### Which of the crystals with the rock-salt structure has the wanted maximum zone-centre phonon frequency without LO shift

Using SevenNet with SevenNet-l3i5, the maximum zone-centre phonon frequency without LO shift is calculated for one of 11 crystals with the rock-salt structure after another, until one comes within 20.0 cm⁻¹ of 114.0 cm⁻¹. The table below lists the bulk modulus of each candidate, taken from earlier calculations.

```
candidate	bulk modulus (GPa)
InSb	48.95
NbN	301.51
TiN	290.21
SiC	303.73
ZrC	223.79
ZrN	240.39
ThN	189.43
PbS	52.86
HfN	259.49
YAs	75.89
InP	75.30
```

The choice here is guided by earlier results for crystals with the rock-salt structure, where a higher bulk modulus has mostly come with a higher maximum zone-centre phonon frequency without LO shift. First up is NbN, with a result of 372.0 cm⁻¹. Since the result is above the target, a crystal with a lower bulk modulus comes next. ThN, at 189.43 GPa, gives 246.7 cm⁻¹. Drawing a straight line through the two latest results, the target should lie near a bulk modulus of 70.73 GPa. The closest remaining candidate is InP (75.30 GPa), which yields 107.3 cm⁻¹. This is the crystal that was being looked for, so the search ends here.